**Biaxial strain in the (001) plane as a control parameter for the mean nearest-neighbour distance of W2MoO9 (Cmmm)**

Calculations with PW91 in SIESTA are used to find the biaxial strain in the (001) plane at which the mean nearest-neighbour distance of W2MoO9 (Cmmm) is 1.9012 Å, within 0.0010 Å. The available runs are restricted to -1.6, -0.8, 0, +0.8 and +1.6 %, and no intermediate settings can be computed.

Starting at 0 %, the calculation returns 1.9171 Å. The current value is too high. It is known that stretching a crystal usually moves its atoms apart. The search therefore moves to −0.8 %, which yields 1.9091 Å. From a linear estimate based on the last two runs, the target lies at about −1.59 %. The next run is therefore made at −1.6 %, the nearest available setting, and gives 1.9009 Å. With this result inside the tolerance, the search ends.